Finding a wanted effective electron mass among crystals of space group R3m

Here we go through 10 crystals of space group R3m, calculating the effective electron mass of one at a time with r2SCAN in GPAW, until one reaches 0.447 mₑ within 0.040 mₑ. From earlier calculations, the candidates have the following minimum direct gaps.

```json
[
  {"candidate": "Tl3BiSe3", "minimum direct gap (eV)": 1.21},
  {"candidate": "KClO3", "minimum direct gap (eV)": 5.44},
  {"candidate": "Tl3AsSe3", "minimum direct gap (eV)": 0.96},
  {"candidate": "RbClO3", "minimum direct gap (eV)": 5.58},
  {"candidate": "CsClO3", "minimum direct gap (eV)": 5.71},
  {"candidate": "Cd2SeS", "minimum direct gap (eV)": 1.12},
  {"candidate": "Al2TeC", "minimum direct gap (eV)": 0.94},
  {"candidate": "Zn4CdTe4Se", "minimum direct gap (eV)": 0.82},
  {"candidate": "Tl3AsS3", "minimum direct gap (eV)": 1.37},
  {"candidate": "KNbS3", "minimum direct gap (eV)": 1.55}
]
```

For crystals of space group R3m, earlier results suggest that the minimum direct gap and the effective electron mass tend to rise together. That helps in choosing which candidate to try.

1. We start with RbClO3, which gives 1.174 mₑ.
2. We need a lower value, so we choose Tl3AsS3 with its smaller minimum direct gap of 1.37 eV. It gives 0.431 mₑ.

This crystal is the one we were looking for.